### Adjusting strain along [010] under uniaxial stress to reach a chosen band gap in InPO4 (Pnma)

Goal for InPO4 (Pnma): find the strain along [010] under uniaxial stress that gives a band gap of 3.696 eV, to within 0.009 eV. Runs are done in VASP at the r2SCAN level. Runs can be done only at -2.4, -1.2, 0, +1.2 and +2.4 %.

The first setting tried is -2.4 %, which gives 3.803 eV. First run used the outermost setting, and the value was too high. That leaves settings on one side only. Next: 0 %, which gives 3.739 eV.

A straight line through the last two runs reaches the target at about +1.6 %. The nearest available setting is +1.2 %, which gives 3.693 eV. This meets the target of 3.696 eV. Search ends.